# Screening of sulfur vacancies for a target defect formation energy

Among 13 sulfur vacancies, one with a defect formation energy of 1.81 eV, within 0.07 eV, is to be found. Candidates are calculated one at a time with PET-OMat-S+D3(BJ) in UPET 0.3.1.

Known maximum shift of a host atom of the candidates, from previous calculations:

```
candidate    crystal structure                                                                 defect  max. shift of a host atom (Å)
ScTaS6                      Pm                              S vacancy (site 6 of 6), cell of 31 atoms                          0.107
ZnCd5S6                   P3m1                              S vacancy (site 3 of 6), cell of 47 atoms                          0.466
Sn4SeS7                     Pm                              S vacancy (site 6 of 7), cell of 23 atoms                          0.688
WMo3S8                    Pmm2                              S vacancy (site 4 of 4), cell of 23 atoms                          0.039
W2Se3S                    C2/m                                            S vacancy, cell of 23 atoms                          0.078
CrWSe2S2                  P3m1                              S vacancy (next to 3 W), cell of 23 atoms                          0.046
Ga3InS4                   P3m1                              S vacancy (site 4 of 4), cell of 31 atoms                          0.202
Sn3SeS5                   P3m1                              S vacancy (site 5 of 5), cell of 35 atoms                          0.678
W3SeS5                       –                       S vacancy (site 5 of 5), sheet, cell of 26 atoms                          0.068
Sn2Se3S                   P3m1                                            S vacancy, cell of 23 atoms                          0.676
ZnS                        R3m                              S vacancy (site 4 of 7), cell of 41 atoms                          0.623
Ca4ZrHf3S12                 Pm                            S vacancy (site 10 of 12), cell of 39 atoms                          0.443
SnS2                 CdI2 type  S vacancy, −1.2% biaxial strain in the (0001) plane, cell of 26 atoms                          0.761
```

The choice was guided by earlier results for sulfur vacancies: where the maximum shift of a host atom is larger, the defect formation energy is mostly lower.

The first candidate is the S vacancy in CrWSe2S2, with a defect formation energy of 3.66 eV. To bring the result down, the S vacancy in Sn4SeS7 is calculated next, with a larger maximum shift of a host atom of 0.688 Å. It gives 1.85 eV. This crystal meets the target. The search was completed in two runs.